At which pressure does the density of ScAlO3 (R-3c) reach 4.422 g/cm³, within 0.020 g/cm³? This section answers the question with PBEsol calculations in the unnamed plane-wave code. Calculations are available only at 0, 5, 10, 15 and 20 GPa.

The search starts at 0 GPa, where the result is 4.236 g/cm³. So far the value is too low. It is known that pressure raises the density. The next run accordingly used 5 GPa and obtained 4.338 g/cm³. A straight line through the previous two results crosses the target at about 9.1 GPa. Taking the nearest available setting, 10 GPa, yields 4.433 g/cm³. This meets the target 4.422 g/cm³ within the tolerance, and no further run is needed.